Searching crystals of space group I4_1/amd for a specified volume per atom

This search looks for a crystal with a volume per atom of 27.8 Å³, within 0.7 Å³, among 11 crystals of space group I4_1/amd. Each candidate is calculated separately with PET-OMAD-S as implemented in UPET.

The following table lists the mean atomic mass, already known, for each candidate.

| candidate | mean atomic mass (u) |
|---|---|
| Sb | 121.8 |
| AgSn | 113.3 |
| AuF | 108.0 |
| CaCu2O2 | 39.8 |
| ZrSnO4 | 45.7 |
| ZrNbN2 | 53.0 |
| LiAg | 57.4 |
| HfTiO4 | 48.4 |
| Al2Mo | 50.0 |
| Pb | 207.2 |
| LuPO4 | 45.0 |

Earlier results for crystals of space group I4_1/amd show that those with a higher mean atomic mass mostly have a larger volume per atom. This guides the choice of candidates.

For the first candidate, ZrSnO4, the volume per atom comes out as 13.1 Å³. This is below the target, so a crystal with a higher mean atomic mass is taken next: Sb, with a mean atomic mass of 121.8 u. It gives 28.2 Å³. This lies within the tolerance, which identifies this crystal as the one sought.